I searched for the pressure that gives CaS (rock salt) a band gap of 3.950 eV, accepting a deviation of 0.010 eV. All runs used G0W0@LDA with ABINIT. These values refer to structures relaxed beforehand with r2SCAN. Please keep in mind that only 0, 1.5, 3 and 6 GPa can be computed. Intermediate settings are not accessible.

At 0 GPa, the calculation gives 4.213 eV. With the first run at the end of the available range giving a value that is too high, all remaining settings lie on one side of it. Of these, 1.5 GPa is tried next and gives 4.147 eV. A straight line through the last two runs reaches the target at about 6.0 GPa. The nearest available setting is 6 GPa, which gave 3.957 eV. This lies within the tolerance, so the search ends here.

For reference, the table below lists all runs described above, in the order in which they were made.

| pressure (GPa) | band gap (eV) |
|---|---|
| 0 | 4.213 |
| 1.5 | 4.147 |
| 6 | 3.957 |